It is to be determined at which biaxial strain in the (110) plane the density of Sr2TiNbO6 (P4/mmm) reaches 5.363 g/cm³, within 0.008 g/cm³. This is answered by calculations with MACE-MPA-0 in MACE 0.3.16. No setting other than -2.4, -1.6, -0.8 and 0 % can be used in a run.

The search is started at 0 %, where 5.266 g/cm³ is found. The value obtained so far is too low. Since stretching a crystal usually lowers its density, the next run is made with −0.8 %, which gives 5.317 g/cm³. A linear estimate places the target at about −1.52 %. Since −1.6 % is the nearest setting available, the next run is made there, with a result of 5.367 g/cm³. The target is thereby met within the tolerance, so no further runs are made.